# Finding the share of Hg replaced by Mg at which HgTe (zinc blende) reaches a target heat capacity at 300 K

At what share of Hg replaced by Mg is the heat capacity at 300 K of HgTe (zinc blende) 24.19 J/(K·mol of atoms), to within 0.06 J/(K·mol of atoms)? We find out with r2SCAN calculations in VASP. Runs are possible only at 0, 25, 50, 75 and 100 %.

At 0 %, the first result is 24.64 J/(K·mol of atoms). The opening run takes an extreme setting. Its value comes out too high, so only the settings on one side stay in play. Next is 25 %, which gives 24.35 J/(K·mol of atoms). A straight line through the last two runs reaches the target near 39 %. The nearest available setting is 50 %, which gives 24.07 J/(K·mol of atoms). No setting reaches 24.19 J/(K·mol of atoms) within the tolerance. 25 % and 50 % are neighbours, and their results bracket the target, but neither lies within the tolerance. The closest is 50 %, with 24.07 J/(K·mol of atoms). A straight line between the two results reaches 24.19 J/(K·mol of atoms) at about 39 %.